## Search for the biaxial strain in the (0001) plane that yields a target mean nearest-neighbour distance in MnAg2SiO4 (P-3m1)

This search addresses the biaxial strain in the (0001) plane at which MnAg2SiO4 (P-3m1) attains a mean nearest-neighbour distance of 2.049 Å (tolerance 0.001 Å), using VASP 6.6.1 at the PBE+D3(BJ) level. Runs could be performed at 0, +1.5, +3 and +4.5 % only.

The first run, at +4.5 %, gives 2.070 Å. Because stretching a crystal usually moves its atoms apart and the current value was too high, +1.5 % was chosen for the next run, giving 2.056 Å. From a straight line through the two most recent results, the target is expected at about 0.0 %. At 0 %, the nearest available setting, 2.049 Å is obtained. The tolerance is therefore satisfied, and the search was completed after three runs.